**Selection of a crystal from crystals with the spinel structure for a set lattice parameter a**

To identify which of 14 crystals with the spinel structure had a lattice parameter a of 10.74 Å within 0.10 Å, the candidates were calculated individually with PBE in GPAW 26.7.0.

The table below gives the known mean atomic mass of each candidate.

| candidate | mean atomic mass (u) |
|---|---|
| In2CdO4 | 58.0 |
| Zn2PbO4 | 57.4 |
| TiFe2O4 | 31.9 |
| Zn2GeO4 | 38.2 |
| In2FeS4 | 59.1 |
| LiCo2S4 | 36.1 |
| CaLu2S4 | 74.0 |
| Zn2SnO4 | 44.8 |
| Co2CuS4 | 44.2 |
| Cr2CdS4 | 49.2 |
| Mg2SnO4 | 33.0 |
| MgIn2Se4 | 81.4 |
| ZnIn2S4 | 60.5 |
| CaRh2O4 | 44.3 |

Earlier results for crystals with the spinel structure showed that those with a higher mean atomic mass mostly had a larger lattice parameter a, and this guided the choice of candidates.

1. The first calculation, for MgIn2Se4, yielded 11.44 Å.
2. As the value exceeded the target, the next candidate was CaLu2S4, whose mean atomic mass was lower at 74.0 u. The result was 11.35 Å.
3. To lower the result, a candidate with a lower mean atomic mass was selected, namely ZnIn2S4 (60.5 u). It gave 10.73 Å.

This crystal satisfied the requirement of 10.74 Å, and the search closed after three runs.